# Tuning the mean nearest-neighbour distance of Ba2HfTiO6 (Pmm2) by strain along [010] under uniaxial stress

Target: a mean nearest-neighbour distance of 2.1395 Å for Ba2HfTiO6 (Pmm2), within 0.0004 Å. Parameter: strain along [010] under uniaxial stress. Method: PBEsol in VASP. Settings other than 0, +0.75, +1.5 and +2.25 % cannot be run.

The first run, at 0 %, gives 2.1370 Å. Stretching a crystal usually moves its atoms apart, and the value so far is too low. The next run accordingly uses +0.75 % and yields 2.1397 Å. The target is reached at +0.75 % (2.1397 Å), after two runs.